Aim of these runs: find the pressure at which the volume per atom of LiCuO2 (C2/m) comes to 9.0 Å³ within 0.1 Å³. Method: optB88-vdW, program: SIESTA. Runs are possible at 0, 2.5, 5 and 10 GPa only, so I have to work with those points.

I start at 10 GPa, which gives 8.6 Å³. Pressure lowers the volume per atom. With the current value too low, that points me to 5 GPa, and the run there gives 9.0 Å³. That is within the tolerance, so I stop here after two runs.